## Tuning the maximum zone-centre phonon frequency without LO shift of CdHgSeS (P3m1) by biaxial strain in the (0001) plane

The task is to find the biaxial strain in the (0001) plane for which the maximum zone-centre phonon frequency without LO shift of CdHgSeS (P3m1) equals 263.6 cm⁻¹, allowing 0.6 cm⁻¹. Runs are done with PBEsol in VASP 6.6.1. The available settings are -3, -2, -1 and 0 %. No runs are possible between or beyond them.

First run at 0 %: 256.5 cm⁻¹. A value below the target at the end of the range leaves only one direction open. The run with -2 % comes next and gives 263.7 cm⁻¹.

This is close enough to 263.6 cm⁻¹, so the search ends here, after two runs. The runs, interpolated, would give exactly 263.6 cm⁻¹ at about -1.97 %.